Let's find which thickness of a film with (10-10) faces brings the ionisation energy of BP (wurtzite) to 5.08 eV, within 0.01 eV. The calculations use r2SCAN in VASP. The structures weren't relaxed again. They had been relaxed with PBE before. We can only run the calculation at a fixed set of settings, namely 8.3, 11.1, 13.9 and 16.6 Å.

Our first setting is 13.9 Å, and it gives 5.11 eV. The result is too high. To find out which direction helps, we make a second run at 8.3 Å, which comes out at 5.32 eV. We moved away from the target, so the next run is on the other side, at 16.6 Å, giving 5.07 eV. That meets the target of 5.08 eV within the tolerance. The search took three runs in total.